Setting the band gap of SrBiSbO6 (P312) by varying the pressure

We search for the pressure at which the band gap of SrBiSbO6 (P312) equals 1.99 eV within 0.01 eV, using PBEsol in the unnamed plane-wave code. Runs can only be done at 0, 5, 10, 15 and 20 GPa. Nothing in between is available.

At 0 GPa, the first calculation yields 1.76 eV. Run 1 was at an end of the available range. The value was too low. The search continues on the one remaining side. Setting 10 GPa gives 1.96 eV. The value moved toward the target without reaching it. Going further, to 15 GPa, gives 2.01 eV. The search ends without a setting inside the tolerance. 1.99 eV falls between the results for 10 GPa and 15 GPa. Closest: 15 GPa, with 2.01 eV. Interpolating linearly between the two gives roughly 13.0 GPa.